Using r2SCAN in VASP, we look for the strain along [100] under uniaxial stress at which CdAg2Sn (Pm) reaches a volume per atom of 20.13 Å³, allowing a deviation of 0.01 Å³. We cannot choose the setting freely, because runs are possible only at -1.5, 0, +1.5 and +3 %.

The search begins at 0 %, where the value is 20.17 Å³. Our current result is too high. We know from physics that stretching a crystal usually gives it more volume. This points to −1.5 % as the next setting, and the calculation gives 20.13 Å³. The result therefore meets the target of 20.13 Å³ within the tolerance, and we end the search.